# Solving for biaxial strain in the (001) plane: the volume per atom of CsAuTe (Pmma)

The task: find the biaxial strain in the (001) plane at which CsAuTe (Pmma) has a volume per atom of 37.63 Å³, to within 0.08 Å³. We compute with PBEsol in CP2K. The set of possible settings consists of -3.6, -2.4, -1.2 and 0 % and nothing in between.

A first run at -2.4 % returns 38.12 Å³.
The current result is too high. We use the fact that stretching a crystal usually gives it more volume and choose -3.6 % as the next setting. This run gives 37.59 Å³.
The result meets the target 37.63 Å³ within the tolerance, and we stop here after two runs.